Screening crystals of three elements for a target Debye temperature

The workflow calculates the Debye temperature of 16 crystals of three elements, one at a time. It stops when a result lies within 20 K of 336 K. The calculations use SevenNet-l3i5 in SevenNet 0.13.0. Each candidate has a volume per atom from earlier calculations. These values are collected in the following table.

| candidate | structure | volume per atom (Å³) |
|---|---|---|
| Hf2AlB2 | Cmmm | 13.31 |
| LaSc2S3 | Immm | 20.28 |
| Zn3CuO4 | Pm-3m | 10.01 |
| YSc2N3 | I4/mmm | 12.73 |
| CrMoC2 | Pmm2 | 9.48 |
| Na2CrO2 | Immm | 13.95 |
| Co2NiSn | P4/mmm | 13.07 |
| Sc2GaN3 | I4/mmm | 11.06 |
| Al2SbP | P-4m2 | 25.39 |
| AlCoO3 | cubic perovskite | 9.52 |
| MnFeCo6 | P4/mmm | 10.73 |
| MgSb2O6 | C2/m | 12.88 |
| CoCuSn8 | C222 | 23.75 |
| Sc4InN5 | C2/m | 11.82 |
| BaAl4Si3 | P4/mmm | 21.63 |
| VMoC | P3m1 | 11.90 |

Among crystals of three elements, a larger volume per atom mostly goes with a lower Debye temperature. The search uses this to choose the next candidate.

The first candidate is AlCoO3. Its Debye temperature comes out as 509 K. Since the value is too high, the next crystal needs a larger volume per atom. Na2CrO2 has a volume per atom of 13.95 Å³. Its calculated value is 411 K. The value exceeds the target. A crystal with a larger volume per atom is chosen next: LaSc2S3, at 20.28 Å³. It gives 345 K. Its result matches the target of 336 K within the tolerance. This crystal is the one sought.